We vary the share of Ga replaced by In for GaSb (zinc blende). The goal is a longitudinal speed of sound of 3.507 km/s, within 0.030 km/s. The calculations use PBEsol in VASP 6.6.1. The calculations can be done only at 0, 25, 50, 75 and 100 %.

The first setting tried is 75 %. It yields 3.600 km/s. The value is too high. To find the direction, we try 50 %. This gives 3.714 km/s. By a straight line through the last two points, the target lies at about 95 %. We run at 100 %, the nearest setting. This gives 3.491 km/s. The value lies within the tolerance. We stop after three runs.